The question is which of 9 crystals of space group Cm that contain nitrogen reaches a band gap of 2.015 eV, to within 0.080 eV. Each candidate is calculated separately with LDA, using GPAW 26.7.0. Before these calculations, the structures had been relaxed with r2SCAN, which is a different method. The following table shows each candidate with its known mean atomic mass.

```
candidate	mean atomic mass (u)
CdGe2SnN4	54
Sc3AlIn3N7	43
Zr2WMoN4	65
In4AsN3	72
ScAl2Ga2InN6	36
YScB4N6	22
Ga2AsN	57
TaMo3CN	82
Ga5InN6	46
```

Earlier results for crystals of space group Cm that contain nitrogen show that those with a higher mean atomic mass mostly have a smaller band gap. This rule guides the choice of the next candidate.

Starting with In4AsN3, we obtain 0.000 eV. To raise the result, we choose a lower mean atomic mass. The candidate ScAl2Ga2InN6 (36 u) gives 2.039 eV. This result is within the tolerance, so this is the crystal being sought.